Question: which of 13 crystals that contain barium has an effective hole mass of 2.74 mₑ, within 0.05 mₑ? We calculate the effective hole mass with PBEsol in Quantum ESPRESSO, one candidate at a time.

From earlier calculations, the minimum direct gap of each candidate is already known:

```
candidate   structure  minimum direct gap (eV)
BaTi2O5            C2                      2.6
Ba2LaTaO6         R-3                      3.9
BaSrTi2O6        P4mm                      2.2
BaSrHfTiO6       Pmmm                      2.5
BaSe3          P4/mbm                      1.0
Ba3Sc2O6       I4/mmm                      2.0
BaTi2PbO6        I4mm                      2.0
BaPH              R3m                      1.0
BaMg2P2         P-3m1                      1.7
BaCa2S3         P-3m1                      2.4
BaHfGa2O6       I-42m                      2.7
BaAl2SnO6         R32                      0.3
BaSrZr2O6        Amm2                      3.5
```

For crystals that contain barium, earlier results point one way: a larger minimum direct gap mostly comes with a larger effective hole mass. The choice of candidate follows this. Starting with BaAl2SnO6, we get an effective hole mass of 1.07 mₑ. Since that is too low, we pick a crystal with a larger minimum direct gap, namely BaTi2O5 at 2.6 eV. It gives 2.72 mₑ. That matches the target of 2.74 mₑ, so this crystal is the one, found after two runs.